**Selection by effective electron mass among crystals of space group P3m1**

Of 12 crystals of space group P3m1, the one whose effective electron mass equals 0.432 mₑ to within 0.020 mₑ is to be identified. Calculations are done singly, with LDA using GPAW 26.7.0. Prior to these calculations, all structures had been relaxed using PBE+D3(BJ). Earlier calculations provide the minimum direct gap for every candidate, as given in the following table.

| candidate | minimum direct gap (eV) |
|---|---|
| Hf2SeS3 | 1.22 |
| HgPb2I6 | 1.47 |
| W2TeS3 | 1.09 |
| ZnPb2I6 | 1.62 |
| Sn4Se3S5 | 0.85 |
| AlGa2InSe4 | 0.67 |
| Ga3InSe3S | 0.48 |
| W4SeS7 | 1.38 |
| GaInS2 | 0.71 |
| Sn3SeS5 | 1.00 |
| Al2Ga5InS8 | 1.26 |
| CdPb2I6 | 1.91 |

Among crystals of space group P3m1, a larger minimum direct gap has in earlier results mostly gone with a larger effective electron mass, and the selection is made accordingly.

Starting with Sn3SeS5, the result was 0.342 mₑ. The value lies below the target. The next calculation was for Hf2SeS3, which has a larger minimum direct gap (1.22 eV), and the result was 0.512 mₑ. The straight line through the two latest results met the target at a minimum direct gap of about 1.12 eV, and W2TeS3, at 1.09 eV, was the nearest candidate left. It gave 0.426 mₑ. This identifies the crystal in question, and no further candidates were examined.